The band gap of Sb2TeSe2 (single layer) depends on the biaxial strain in its plane. Runs with GLLB-SC in GPAW 26.7.0 are used to find where it comes to 1.22 eV, within 0.02 eV. The geometries are those obtained by relaxing each crystal with r2SCAN. Runs can only be done at -3, -1.5, 0, +1.5 and +3 %. Nothing in between is available.

A first run at +1.5 % gives a value of 1.36 eV. With the value too high and no trend from one run, the next calculation at -1.5 % gives 1.61 eV. A straight line through the two latest runs crosses the target at about +3.2 %. The run at +3 %, nearest to this, gives 1.23 eV. The target of 1.22 eV is met within the tolerance, and the search finishes after three runs.